Which biaxial strain in the (001) plane gives the target in-plane stress for Ta2Se8I (I422)

The target was an in-plane stress of 0.21 GPa for Ta2Se8I (I422), with a tolerance of 0.06 GPa, and the setting to find was the biaxial strain in the (001) plane. All runs used PBE in VASP 6.6.1. Runs were possible at -1.6, -0.8, +0.8 and +1.6 % and at no other settings.

The first run, at -1.6 %, gave -0.67 GPa. With the result too low, I used the fact that more stretching needs more tensile stress to pick the side of the next step. -0.8 % gave -0.30 GPa. The last two runs, joined by a straight line, pointed to about +0.30 %. The closest setting I could use was +0.8 %, and it gave 0.25 GPa. With that run inside the tolerance, the search was complete after three runs.